# Finding a target effective electron mass among crystals of four elements

The question is which of 12 crystals of four elements has an effective electron mass of 0.196 mₑ, within 0.020 mₑ. We calculate the effective electron mass one candidate at a time with PBEsol in GPAW 26.7.0.

Earlier calculations give the following band gap for each candidate.

| candidate | structure | band gap (eV) |
|---|---|---|
| Cs2Sn2BrCl5 | Cmmm | 0.4 |
| ZnCd3SeS3 | Cm | 1.0 |
| LaAl2BiO6 | P-3m1 | 2.1 |
| Li6Sb2Se3S3 | P1 | 1.8 |
| Sr2NbAlO6 | I4/m | 3.1 |
| ZrHfPb2O6 | I4mm | 2.1 |
| Al10Sb5As4P | P1 | 1.0 |
| K4AgAuSb2 | C2/m | 1.0 |
| Ga2CdSiAs4 | I-42m | 0.3 |
| YScAl2N4 | Cmmm | 0.7 |
| Al2CdTe2Se2 | C2 | 1.5 |
| ZnCdHg2S4 | Pm | 0.3 |

Within crystals of four elements, the effective electron mass is mostly larger when the band gap is larger, based on earlier results. We lean on that here. Our first run is on LaAl2BiO6, which gives 0.458 mₑ. Since the value is too high, we try ZnCd3SeS3, which has a smaller band gap of 1.0 eV. Result: 0.110 mₑ. Linear estimate from the last two results: a band gap of about 1.3 eV. Among the candidates left, Al2CdTe2Se2 is closest (1.5 eV) and gives 0.188 mₑ. This is the crystal we were looking for, so the search stops after three runs.